To find out which biaxial strain in the (0001) plane gives NiS (R3m) a density of 5.57 g/cm³, within 0.01 g/cm³, we carry out a series of PBEsol calculations in VASP. Calculations are available only at the following settings: -2, -1, 0, +1 and +2 %.

Starting at 0 %, the result is 5.71 g/cm³. With the result too high, we can rely on a simple physical fact: stretching a crystal usually lowers its density. The setting that this suggests next is +1 %, and it gives 5.64 g/cm³.

Following a straight line through the previous two results leads to about +2.0 %, so the next run is at +2 %. It gives 5.58 g/cm³. This is within the tolerance, so the search ends here after three runs.

It is useful to see these runs side by side, so the table below repeats each of them in the order in which it was made.

| strain (%) | density (g/cm³) |
|---|---|
| 0 | 5.71 |
| 1 | 5.64 |
| 2 | 5.58 |